Worked problem: a target volume per atom among crystals that contain lanthanum

Problem: which of 11 crystals that contain lanthanum has a volume per atom of 25.068 Å³, within 0.600 Å³? The volume per atom is calculated with optPBE-vdW in VASP 6.6.1, one candidate at a time.

For all candidates, the mean atomic mass is given below:

| candidate | structure | mean atomic mass (u) |
|---|---|---|
| La2MnCdO6 | R-3 | 54.12 |
| La2BiTe | I4_1/amd | 153.60 |
| LaScAu2O4 | C2/m | 80.23 |
| LaGaAu2O4 | C2/m | 83.32 |
| La2AsN | P4/nmm | 91.69 |
| La2PN | P4/nmm | 80.70 |
| La2MnNiO6 | R-3 | 48.74 |
| La2MnZnO6 | R-3 | 49.41 |
| La2BiN | P4/nmm | 125.20 |
| CaLa2MnO6 | R-3 | 46.88 |
| LaInAu2O4 | C2/m | 88.96 |

Earlier results for crystals that contain lanthanum show that those with a higher mean atomic mass mostly have a larger volume per atom. This guides the choice of the next candidate. The first candidate is LaScAu2O4, with a volume per atom of 16.958 Å³. That is too low, so a crystal with a higher mean atomic mass comes next: La2BiN, with a mean atomic mass of 125.20 u. It gives 28.127 Å³. Too high. Next is La2AsN, chosen for its lower mean atomic mass of 91.69 u, and it gives 25.296 Å³. The search therefore ends here, after three runs, with the crystal that reaches 25.068 Å³.